Screening of films that contain germanium for a target minimum direct gap

It is to be found which of 11 films that contain germanium reaches a minimum direct gap of 3.1 eV to within 0.1 eV. For this, PBEsol calculations in GPAW are run on one candidate at a time. The mean nearest-neighbour distance of each candidate, as known from earlier calculations, is listed in the following table.

\begin{tabular}{lrrr}
\hline
candidate & crystal structure & film & mean nearest-neighbour distance (Å) \\
\hline
Ge3Te2S(010) & Cm & 8.1 Å & 2.6058 \\
Mg4Be2Ge3(111) & – & 11 Å, Be at the surface & 2.6822 \\
Zn2GeSn2O8(100) & C2/m & 5.2 Å & 1.9282 \\
HfGeTe4(110) & Cmc2\_1 & 11.5 Å & 2.7186 \\
GeSe(11-20) & R3m & 9.8 Å & 2.5201 \\
HfGeO4(001) & P2/c & 7.4 Å & 1.9162 \\
CaSiGe(11-20) & R3m & 9.7 Å & 2.6042 \\
Ge2PNO(010) & Cc & 9.3 Å & 1.8959 \\
GeS(11-20) & R3m & 11.3 Å & 2.4451 \\
SiGeO4(001) & P-42\_1m & 5.6 Å & 1.7022 \\
RbGeCl3(100) & P2\_1/m & 10.9 Å & 2.5164 \\
\hline
\end{tabular}

In choosing candidates, use is made of earlier results for films that contain germanium, in which a smaller minimum direct gap was mostly found where the mean nearest-neighbour distance was larger. A first calculation was made for GeSe(11-20), giving 0.7 eV. The value is too low. The search moves to a smaller mean nearest-neighbour distance. For Ge2PNO(010), with 1.8959 Å, the result is 1.3 eV. To bring the result up, a candidate with a smaller mean nearest-neighbour distance is needed. The next calculation is for SiGeO4(001), with a mean nearest-neighbour distance of 1.7022 Å, and gives 3.1 eV. The result matches the target, 3.1 eV, and this crystal is accepted. The search is completed after three runs.